The aim is a maximum zone-centre phonon frequency without LO shift of 167.8 cm⁻¹ (within 20.0 cm⁻¹) among 10 crystals that contain cadmium. PBEsol calculations in VASP 6.6.1 treat one candidate at a time.

Earlier calculations give the volume per atom of each candidate, as listed below.

| candidate | volume per atom (Å³) |
|---|---|
| AlCd2 (I4/mmm) | 20.39 |
| SrCd2Sb2 (P-3m1) | 29.73 |
| Zn3CdS4 (P3m1) | 20.55 |
| K2CdPbCl6 (P4/mmm) | 31.53 |
| ZnCdO2 (Pmc2_1) | 13.90 |
| La2CdSnO6 (P2_1/c) | 14.13 |
| Mg4ZnCdO6 (P2/m) | 10.06 |
| CaCdGeP2 (P6_3mc) | 22.72 |
| Zn2CdTe2Se (I-4m2) | 27.94 |
| MgCd3Se2S2 (Cmm2) | 25.89 |

For crystals that contain cadmium, earlier results show that a larger volume per atom mostly goes with a lower maximum zone-centre phonon frequency without LO shift. This trend guides the choice of the next candidate.

We begin with CaCdGeP2, obtaining 305.3 cm⁻¹.

A larger volume per atom is needed, and Zn2CdTe2Se (27.94 Å³) is calculated next, returning 194.9 cm⁻¹.

From a straight line through the two latest points, the target lies near a volume per atom of 29.22 Å³. We calculate SrCd2Sb2, at 29.73 Å³, and obtain 140.2 cm⁻¹.

Combining the completed calculations with the search criterion places the volume per atom of the sought crystal between 27.94 Å³ and 29.73 Å³. None of the untested candidates lies within this window. Among the crystals computed so far, Zn2CdTe2Se came closest, with 194.9 cm⁻¹.